Objective: an effective hole mass of 0.805 mₑ ± 0.005 mₑ for WSe2 (P6_3/mmc), reached by adjusting the biaxial strain in the (0001) plane. Method: PBE+D3(BJ), run in VASP 6.6.1. No settings other than -1, -0.5, 0, +0.5 and +1 % can be run.

The initial calculation is made at 0 % and returns 0.825 mₑ. Too high. With one point the trend is unknown, so +0.5 % is tried next, giving 0.806 mₑ. The search ends here, since the result is close enough to the target. Total: two runs.